Pressure and the mean nearest-neighbour distance of Si4Ge4PbC (R3m)

The question addressed here is at which pressure the mean nearest-neighbour distance of Si4Ge4PbC (R3m) comes to 2.3012 Å, allowing a deviation of 0.0030 Å. Calculations with rev-vdW-DF2, run in Quantum ESPRESSO 7.5, are used to answer it. Calculations in this data set can be run only at 0, 2, 4 and 6 GPa, and no intermediate settings are available.

A first calculation at 4 GPa returns 2.2790 Å. The result up to here was too low. Given that pressure usually brings the atoms closer together, the appropriate next setting was 2 GPa, and it gave 2.2924 Å.

A linear estimate from the last two runs places the target near 0.7 GPa, so the next run is made at the nearest available setting, 0 GPa. It yields 2.3088 Å. No setting met the tolerance. 0 GPa and 2 GPa are neighbouring settings whose results lie on either side of the target of 2.3012 Å, but neither comes close enough. The closer of the two is 0 GPa, with 2.3088 Å, and a straight line between the two results reaches the target at about 0.9 GPa.